# A search of crystals of space group I-42m that contain selenium for a specified band gap

From 8 crystals of space group I-42m that contain selenium, a crystal is to be identified whose band gap is 1.8 eV, within 0.1 eV. The band gap is obtained one candidate at a time from HISS calculations in the unnamed code. The structures entering these calculations were taken from an earlier relaxation with r2SCAN.

Already known for all candidates is the mean atomic mass, listed in the table below.

| candidate | mean atomic mass (u) |
|---|---|
| CdCu2SnSe4 | 84.3 |
| Mg2GaAgSe4 | 67.8 |
| MgCu2SnSe4 | 73.2 |
| CdAg2GeSe4 | 89.6 |
| CdAg2SnSe4 | 95.3 |
| Cu2ZnSnSe4 | 78.4 |
| BaNa2SiSe4 | 65.9 |
| Cu2HgSnSe4 | 95.3 |

Among crystals of space group I-42m that contain selenium, the band gap has in earlier results mostly fallen as the mean atomic mass rises, and the search is guided accordingly.

1. For Mg2GaAgSe4, the first candidate, the calculation gives 2.9 eV.
2. As the value exceeds the target, the next candidate should have a higher mean atomic mass. This is Cu2ZnSnSe4, at 78.4 u, which gives 1.0 eV.
3. The last two results suggest, by a linear estimate, a mean atomic mass of about 73.9 u. MgCu2SnSe4 is closest among those left, at 73.2 u. It yields 1.4 eV.

The search therefore ends without a match. On the evidence of the results so far and the rule that guided the search, the wanted crystal should have a mean atomic mass between 67.8 u and 73.2 u, yet none of the untried candidates falls within that interval. The closest value obtained was that of MgCu2SnSe4, at 1.4 eV.